Finding the biaxial strain in the (001) plane that gives BaSn2PbO6 (Amm2) a chosen strain normal to the plane

At what biaxial strain in the (001) plane is the strain normal to the plane of BaSn2PbO6 (Amm2) equal to 1.1 %, within 0.1 %? PBE calculations in GPAW give the answer. Calculations can be done at -1.6, -0.8, +0.8 and +1.6 % and at no other setting.

At +0.8 % the result is -0.5 %.

The value so far is too low. Since a crystal that is stretched in a plane usually gets thinner across it, the next setting is -1.6 %. It gives 1.1 %. This meets the target of 1.1 % within the tolerance, and the search ends after two runs.